At what share of B replaced by C does the lattice parameter c of TaZnB4 (Pmmm) reach 5.26 Å, within 0.01 Å? We answer this with r2SCAN calculations in the unnamed plane-wave code. Runs are limited to 0, 3.12, 6.25 and 12.5 %, and no intermediate settings are available.

A first calculation is made at 0 % and gives 5.31 Å. A value that is too high at the outermost setting leaves only one direction for the search. The next run therefore used 6.25 %, and the value obtained was 5.26 Å. The target value is thus reached within the tolerance, and the search ends at this point.